The aim here is a lattice parameter a of 5.638 Å for RbF (rock salt), to within 0.060 Å, by adjusting the share of F replaced by Br. Each trial is a calculation with PBEsol in VASP. Only the following settings can be computed: 0, 25, 50, 75 and 100 %.

A first calculation at 75 % yields 6.668 Å. That is too high, and a single run does not show which way to move, so a second run is made at 100 %. It gives 6.850 Å. Moving in that direction did not help, so we try 50 % on the opposite side and obtain 6.433 Å. Still short of the target, we push on to 25 %. The run there yields 6.108 Å. The result has moved toward the target but has not reached it, so we continue to 0 % and get 5.609 Å. The value now falls within the accepted range around the target, so the search is complete after five runs.